At which strain along [010] under uniaxial stress does the uniaxial stress of Al7GaP8 (Pm) reach 1.9 GPa, within 0.2 GPa? This is answered by calculations with GFN1-xTB in tblite. We can perform runs at -2, -1, +1 and +2 %, but at no other settings.

Run 1 is made at +1 %. It gives 1.0 GPa.

The present result is too low, and more stretching needs more tensile stress. This points to +2 % as the next setting. There the value comes out at 1.9 GPa.

That is within the tolerance, and no further run is needed.